Which of 11 crystals that contain germanium has a band gap of 6.83 eV, within 0.20 eV? The band gap is calculated with B3LYP in VASP 6.6.1, one candidate at a time. The geometries come from an earlier relaxation with PBEsol.

The known mean atomic mass of the candidates is as follows.

<table>
<tr><th>candidate</th><th>structure</th><th>mean atomic mass (u)</th></tr>
<tr><td>GeSnO4</td><td>P-4m2</td><td>42.6</td></tr>
<tr><td>Hf2SiGeO8</td><td>I-4m2</td><td>48.8</td></tr>
<tr><td>GePbTeSe</td><td>R3m</td><td>121.6</td></tr>
<tr><td>Si3GeO8</td><td>C2</td><td>23.7</td></tr>
<tr><td>SrTi2GeO6</td><td>P4/mmm</td><td>35.2</td></tr>
<tr><td>GeSnO4</td><td>Cmmm</td><td>42.6</td></tr>
<tr><td>Y2MoGeS8</td><td>I-4m2</td><td>50.2</td></tr>
<tr><td>Si4GeSnO12</td><td>C2</td><td>27.5</td></tr>
<tr><td>Si2GeN4</td><td>Pm</td><td>26.4</td></tr>
<tr><td>Ge2SiN4</td><td>Cc</td><td>32.8</td></tr>
<tr><td>SiGeAs2O</td><td>Cc</td><td>53.3</td></tr>
</table>

The choice follows a trend seen in earlier results for crystals that contain germanium. Those with a higher mean atomic mass mostly have a smaller band gap. Si4GeSnO12 is calculated first. It gives 5.93 eV. Too low. The next candidate should have a lower mean atomic mass. Si3GeO8, at 23.7 u, gives 6.94 eV. The crystal matches the target within the tolerance. The search ends.